Target: a minimum direct gap of 2.02 eV ± 0.01 eV for Na4SnS4 (P-42_1c). Setting varied: thickness of a film with (001) faces. Method: PBE, run in GPAW. Runs are possible only at the following settings: 3.5, 7, 10.5 and 14 Å.

A first run at 10.5 Å yields 2.06 eV.

The value is above the target, but one run cannot show the direction. At 3.5 Å the result is 2.15 eV.

The last step went the wrong way. The next run, on the other side, is at 14 Å and gives 2.02 eV.

This lies within the tolerance of the target, so no further run is needed. Total: three runs.